Among 10 crystals of 5 elements, a crystal with an effective hole mass of 0.299 mₑ (tolerance 0.060 mₑ) is sought. Each candidate is calculated separately with rSCAN in VASP. Structures used in these calculations had been relaxed with PBEsol.

The candidates and their band gap, as obtained in earlier calculations:

```
candidate      structure  band gap (eV)
AlGa3In2AsP5          Cm            1.4
CaLiSiHO4           P2_1            5.6
AlGa3In2As3P3         Cm            1.2
CaLiGeHO4           P2_1            4.5
BaSrZrTiO6          Pmmm            2.7
AlGa3In2As5P          Cm            0.8
ZrHfTiPb3O9           Pm            2.9
Mg3ZnCd2Se3S3       P31m            2.2
Rb2LuYMg8Sb8        C2/m            0.6
ZrHfSnPb3O9           Pm            3.2
```

For crystals of 5 elements, earlier results indicate that band gap and effective hole mass mostly rise together: a larger band gap goes with a larger effective hole mass. This relation is used to select candidates.

Candidate 1: Mg3ZnCd2Se3S3. Calculated effective hole mass: 0.408 mₑ.

Since the value exceeds the target, the search moves to a smaller band gap. AlGa3In2AsP5, at 1.4 eV, gives 0.274 mₑ.

The result agrees with the target of 0.299 mₑ within the tolerance. This crystal is therefore the one sought, found after two runs.